Which of 15 films with (010) faces has a surface energy of 1.081 J/m², within 0.100 J/m²? To find out, the surface energy was calculated for one candidate after another with PBE in Quantum ESPRESSO.

Values of the mean nearest-neighbour distance from earlier calculations are available for all the candidates and are listed in the table.

```
candidate       crystal structure    film  mean nearest-neighbour distance (Å)
Ca2WN2(010)                  C2/m   5.2 Å                                2.113
HfTiSi4(010)                 Amm2   5.4 Å                                2.518
ZrTi5N6(010)                 C2/m   4.6 Å                                2.082
Ta2NbV2C5(010)               Immm   6.6 Å                                2.105
ZrTi2N3(010)                 Immm   4.4 Å                                2.096
TiSnO4(010)                  Cmmm  13.4 Å                                1.979
ZrHfO4(010)                  Pmmn   3.6 Å                                1.994
ZrTiN(010)                   Cmmm  11.5 Å                                2.146
NbW2Mo3(010)                 Amm2   6.8 Å                                2.707
CoPdAs(010)                  Pnma   7.4 Å                                2.381
Nb3CN2(010)                  Immm   8.8 Å                                2.157
CoAuSi2(010)               Pmn2_1  16.4 Å                                2.350
Cs2CuAgO2(010)               C2/m   8.9 Å                                2.227
Li2TaNbO6(010)               Amm2   6.6 Å                                1.878
ZrTiSi4(010)               P2_1/m   5.4 Å                                2.508
```

Among films with (010) faces, previous results show that the surface energy is mostly higher where the mean nearest-neighbour distance is larger, so the choice was guided by the mean nearest-neighbour distance. The search started with ZrTiSi4(010), giving a surface energy of 1.646 J/m². Since the result is too high, I moved to CoPdAs(010), whose mean nearest-neighbour distance is smaller at 2.381 Å, and this gives 1.360 J/m². A linear estimate based on the last two results suggests a mean nearest-neighbour distance of about 2.257 Å. Of the remaining crystals, Cs2CuAgO2(010) (2.227 Å) lies nearest to this, and its result is 0.199 J/m². Based on a straight line through the last two results, the mean nearest-neighbour distance needed is about 2.344 Å. The closest remaining candidate is CoAuSi2(010) (2.350 Å), giving 1.146 J/m². This is within the tolerance, so this crystal is the one that was being looked for.